Objective: the pressure at which CaSn2PbO6 (P4/mmm) has a change in volume per atom of −5.638 %, to within 0.300 %. Method: PET-OMat-S as implemented in UPET. Calculations are available only at the following settings: 5, 10, 15 and 20 GPa.

The first run, at 5 GPa, gives −3.138 %. An extreme setting was tried first. Its result was too high, which leaves only the settings on one side of it. Of these, 10 GPa is run next and gives −5.795 %. This meets the target of −5.638 % within tolerance, and the search stops.